### Screening films with (11-20) faces for a target surface energy

We are given 13 films with (11-20) faces and wish to find one whose surface energy lies within 0.1 J/m² of 2.6 J/m². The surface energy is computed for a single candidate at a time, with PBE in VASP 6.6.1.

We begin with the mean nearest-neighbour distance of each candidate, known from previous calculations and set out below.

```
candidate	crystal structure	film	mean nearest-neighbour distance (Å)
Sc3AlN4(11-20)	R-3m	7.8 Å	2.0812
ZnCdTe2(11-20)	R3m	9.0 Å	2.6875
MgZn4Te5(11-20)	R3m	8.8 Å	2.6455
Si2Pb(11-20)	P3m1	4.2 Å	2.4953
AgSnSe2(11-20)	R-3m	4.1 Å	2.6324
Zr2Rh2BiSb(11-20)	R3m	4.5 Å	2.5684
CuPt(11-20)	R-3m	8.2 Å	2.6128
ErTlTeSe(11-20)	R3m	4.3 Å	2.8852
HfTiC2(11-20)	R-3m	6.4 Å	2.0625
CuAuSn2(11-20)	P-3m1	8.6 Å	2.6988
Cu3AuSO(11-20)	R3m	6.6 Å	2.0083
Pb2SeS(11-20)	R-3m	6.5 Å	2.9402
CsKBr2(11-20)	R-3m	7.4 Å	3.3799
```

Earlier results for films with (11-20) faces show that those with a larger mean nearest-neighbour distance mostly have a lower surface energy. We use this to guide the choice.

1. The first candidate is HfTiC2(11-20), whose surface energy comes out at 3.3 J/m².
2. Too high, so a larger mean nearest-neighbour distance is wanted. We take Si2Pb(11-20) (2.4953 Å), which yields 0.6 J/m².
3. From a linear estimate, a mean nearest-neighbour distance of about 2.1747 Å should hit the target. Of the remaining crystals, Sc3AlN4(11-20) is closest at 2.0812 Å, and its result is 2.6 J/m².

With this result we have found the crystal sought, and the search ends.